We seek the pressure at which the lattice parameter a of SiC (zinc blende) equals 4.3076 Å to within 0.0050 Å. The calculations use PBE as implemented in SIESTA. Runs are limited to 0, 5, 10 and 15 GPa, and no intermediate settings are available.

We begin at 0 GPa, which gives 4.3982 Å.

So far the value is too high. It is known that pressure usually shortens the lattice parameters. The search therefore moves to 5 GPa, which gives 4.3652 Å.

Drawing a straight line through the two most recent points gives about 13.7 GPa for the target. The closest setting we can use is 15 GPa, and it yields 4.3060 Å.

The target value is thus reached within the tolerance, and the search ends at this point.